Which of 14 crystals that contain calcium reaches a mean nearest-neighbour distance of 3.162 Å within 0.050 Å? I address this with TPSS calculations in VASP 6.6.1, one candidate after another. Below, the candidates are listed with their mean atomic mass, which is already known.

| candidate | mean atomic mass (u) |
|---|---|
| CaTe (rock salt) | 84 |
| CaRu2As2 (I4/mmm) | 78 |
| CaPt2 (cubic Laves) | 143 |
| Ca2GeO4 (I4/mmm) | 31 |
| SrCaTi2O6 (I-42m) | 32 |
| SrCaO2 (P4/mmm) | 40 |
| CaTiO3 (cubic perovskite) | 27 |
| CaSiAs2 (I-42d) | 55 |
| CaNbO3 (R-3c) | 36 |
| BaCaSn2O6 (Amm2) | 51 |
| BaCaTi2O6 (Amm2) | 37 |
| SrCaZrTiO6 (F-43m) | 36 |
| CaSn3 (Cu3Au type) | 99 |
| Ba2CaN2 (I4/mmm) | 69 |

Among crystals that contain calcium, a higher mean atomic mass has mostly gone with a larger mean nearest-neighbour distance in earlier results, and I rely on this to choose among the candidates.

1. I start with CaTiO3, whose mean nearest-neighbour distance comes out as 2.099 Å.
2. The value lies below the target, so I select CaSn3, with a higher mean atomic mass of 99 u. I find 3.354 Å.
3. Drawing a straight line through the two most recent results, I place the target at a mean atomic mass of about 88 u. Among those left, CaTe (84 u) lies nearest and gives 3.194 Å.

This crystal matches the target of 3.162 Å within the tolerance, so it is the one I was looking for. The search took three runs.